To find which of 16 crystals of space group Cmmm reaches a formation energy of −1.8928 eV/atom (within 0.1000 eV/atom), I calculated candidates one after the other using PBEsol in VASP. I have listed the mean nearest-neighbour distance for every candidate below, as known from earlier calculations.

\begin{tabular}{lr}
\hline
candidate & mean nearest-neighbour distance (Å) \\
\hline
NbWO4 & 1.9915 \\
Na6ICl5 & 2.7959 \\
HfTiCo4Ge4 & 2.3921 \\
HfTi2NbO8 & 1.9905 \\
TiTeO4 & 2.0011 \\
AgMo3 & 2.6918 \\
FeMo & 2.5747 \\
NaLiTa2Se6 & 2.6113 \\
ZrTi2N3 & 2.1315 \\
ZrTi2N & 2.1034 \\
LuWO4 & 1.9929 \\
BiAsO4 & 1.9337 \\
YCoNi4 & 2.4456 \\
CuSbF4 & 2.1376 \\
Zr2InCoNi & 2.6256 \\
Ni3Ag & 2.5627 \\
\hline
\end{tabular}

Among crystals of space group Cmmm, a larger mean nearest-neighbour distance has mostly gone with a higher formation energy in earlier results. That steered which candidate I picked next.

I started with LuWO4, which gave −2.6669 eV/atom. The value was below the target. Going to a larger mean nearest-neighbour distance meant ZrTi2N3, at 2.1315 Å, which gave −1.8875 eV/atom. This one fits, and the search ended after two runs.